# Screening crystals of space group Pmm2 for a specified minimum direct gap

The minimum direct gap of 13 crystals of space group Pmm2 is calculated one candidate at a time, with r2SCAN in GPAW 26.7.0, until one reaches 2.00 eV within 0.07 eV. Values of the formation energy, taken from earlier calculations, are listed for all candidates.

<table>
<tr><th>candidate</th><th>formation energy (eV/atom)</th></tr>
<tr><td>YAlIn2N4</td><td>−0.6254</td></tr>
<tr><td>AlCuSeS</td><td>−0.8521</td></tr>
<tr><td>SrPbPBr</td><td>−0.9725</td></tr>
<tr><td>ZrTiPb2O6</td><td>−2.6151</td></tr>
<tr><td>ScAgTeS</td><td>−1.0739</td></tr>
<tr><td>ScCuSeS</td><td>−1.2636</td></tr>
<tr><td>NbPb2BiO6</td><td>−1.7822</td></tr>
<tr><td>AlIn5As4P2</td><td>−0.4287</td></tr>
<tr><td>In4As3P</td><td>−0.3938</td></tr>
<tr><td>Cd2Hg2Te2SeS</td><td>−0.4356</td></tr>
<tr><td>CaPbPBr</td><td>−0.9643</td></tr>
<tr><td>Al2GaBAs4</td><td>−0.3075</td></tr>
<tr><td>BaPbPBr</td><td>−0.9710</td></tr>
</table>

Among crystals of space group Pmm2, those with a higher formation energy have mostly had a smaller minimum direct gap in earlier results, and the search uses this.

For Al2GaBAs4, the first candidate, the minimum direct gap is 1.07 eV. The result lies below the target, so ScAgTeS is tried next, as its formation energy is lower (−1.0739 eV/atom). It gives 0.62 eV. ScAgTeS gives a result further from the target, contrary to the rule of thumb. So more than formation energy matters. Since the value falls short of the target, the next candidate should have a lower formation energy. The calculation for ZrTiPb2O6, whose formation energy is −2.6151 eV/atom, gives 2.70 eV. This is too high, so the next candidate has a higher formation energy: NbPb2BiO6, with −1.7822 eV/atom. It gives 1.98 eV. This meets the target within the tolerance, so the search ends here with this crystal.